The question is this. At what thickness of a film with (111) faces does the electron affinity of Mg2Si (antifluorite) reach 2.64 eV, within 0.01 eV? We answer it with RPBE calculations in Quantum ESPRESSO 7.5. The calculations used structures already relaxed with a different method, PBEsol. Calculations can be run at 7.3, 11, 14.6 and 18.3 Å, and at no other setting.

The first run is at 18.3 Å. It gives 2.73 eV.
Starting at an extreme setting gave a value that was too high. Only one direction is now open. The next run uses 11 Å and returns 2.64 eV.
This is within the tolerance, so the search ends.